The task is to find the biaxial strain in the (10-10) plane that brings the band gap of AlCuO2 (P6_3/mmc) to 2.10 eV, within 0.01 eV. Calculations with mBJ in VASP answer it. We relax the crystal structures with HSE06 before these calculations. We restrict the search to -0.8, 0, +0.8 and +1.6 %, since the setup allows runs at these settings only.

Our first run uses 0 % and returns 2.18 eV. We are above the target, but one result cannot show the direction. A second run at +0.8 % gives 2.10 eV. The value is close enough to 2.10 eV, so no further runs follow.